### Picking from crystals that contain hydrogen by minimum direct gap

Which of these 8 crystals that contain hydrogen reaches a minimum direct gap of 3.58 eV within 0.10 eV? Running them in turn with r2SCAN in VASP 6.6.1. Relaxation was done separately, with PBE. Mean atomic mass for all candidates, known beforehand:

```
candidate,structure,mean atomic mass (u)
GaHO2,Pmn2_1,26
AlTlH4,P4/mmm,39
CsLiH4SO5,Cm,21
CaHF,half-Heusler,20
RbLi2H3,P-3m1,17
Ca2HN,P-3m1,24
Na3PH6O7,R3,13
Tl2HCl,P4/mbm,111
```

Among crystals that contain hydrogen, earlier results link a higher mean atomic mass to a smaller minimum direct gap in most cases. The choice follows this.

First calculation, AlTlH4: 3.37 eV. Too low a result points to a lower mean atomic mass, and GaHO2, at 26 u, is calculated next, yielding 3.63 eV. So this crystal meets the target of 3.58 eV. Search finished after two runs.